Calculations with PET-OMat-S in UPET 0.3.1 are performed on one candidate at a time to find which of 10 crystals of space group I4_1/amd has a maximum zone-centre phonon frequency without LO shift of 532.4 cm⁻¹, within 20.0 cm⁻¹.

The mean nearest-neighbour distance of each candidate, known from earlier calculations, is listed in the following table.

<table>
<tr><th>candidate</th><th>mean nearest-neighbour distance (Å)</th></tr>
<tr><td>BaCu2O2</td><td>2.010</td></tr>
<tr><td>Tl2Ru</td><td>2.697</td></tr>
<tr><td>CaHfN2</td><td>2.225</td></tr>
<tr><td>HfZnN2</td><td>2.191</td></tr>
<tr><td>Ti2N</td><td>2.055</td></tr>
<tr><td>YAlN2</td><td>2.048</td></tr>
<tr><td>Sb</td><td>3.126</td></tr>
<tr><td>BaLi4N2</td><td>2.106</td></tr>
<tr><td>W2N</td><td>2.136</td></tr>
<tr><td>YGaN2</td><td>2.066</td></tr>
</table>

The choice of candidates was guided by earlier results for crystals of space group I4_1/amd, according to which those with a larger mean nearest-neighbour distance mostly show a lower maximum zone-centre phonon frequency without LO shift.

For BaLi4N2, the first crystal calculated, the maximum zone-centre phonon frequency without LO shift comes out as 641.2 cm⁻¹. To lower the result, a crystal with a larger mean nearest-neighbour distance is selected: HfZnN2 (2.191 Å). Its calculation yields 562.7 cm⁻¹. From a straight line through the last two points, the target is expected near a mean nearest-neighbour distance of 2.224 Å. Among those remaining, CaHfN2 (2.225 Å) is nearest, and its calculation gives 533.3 cm⁻¹. This crystal meets the target within the tolerance and is thus the one being looked for.